Worked example: the biaxial strain in the (10-10) plane at which Y5Pb3 (P6_3/mcm) reaches a given density

We wish to know the biaxial strain in the (10-10) plane at which the density of Y5Pb3 (P6_3/mcm) comes to 7.697 g/cm³, give or take 0.020 g/cm³. Calculations with PBEsol, carried out in Quantum ESPRESSO, will settle the question. We are restricted to the settings 0, +1, +2 and +3 %, since runs are possible at these and at no others.

The first run, at 0 %, gives 7.807 g/cm³.

Our value is too high at this stage. Since stretching a crystal usually lowers its density, the next setting to try is +2 %, and it gives 7.582 g/cm³.

From a linear estimate, about +1.0 % should hit the target. The closest available setting is +1 %, and its result is 7.695 g/cm³.

We are within the tolerance, so the search is complete.